**Finding the strain along [100] under uniaxial stress that gives Zn2Al3InO8 (Cm) a chosen minimum direct gap**

The question is what strain along [100] under uniaxial stress brings the minimum direct gap of Zn2Al3InO8 (Cm) to 3.895 eV, give or take 0.008 eV. It is settled by HSE06@PBE calculations in GPAW. The structures had been relaxed beforehand with PBE. Calculations are limited to -1, 0, +1 and +2 %.

First run at 0 %: the result is 3.949 eV.

Too high. The direction is not yet known, so a second run is made at +1 %. It gives 3.896 eV. This is close enough, and the search ends.